Our question concerns AlAgS2 (P6_3/mmc): which biaxial strain in the (0001) plane yields an electronic permittivity of 7.14 within 0.02? We proceed by running PBEsol calculations in VASP. Since calculations could be done at 0, +1, +2 and +3 % only, the question must be answered among these values.

The search opens with a run at 0 %, which gives 7.28. Starting from the end of the range gave a value that was too high. That leaves settings on one side only. With +1 % the result is 7.14. The result is therefore acceptable and no further runs are needed.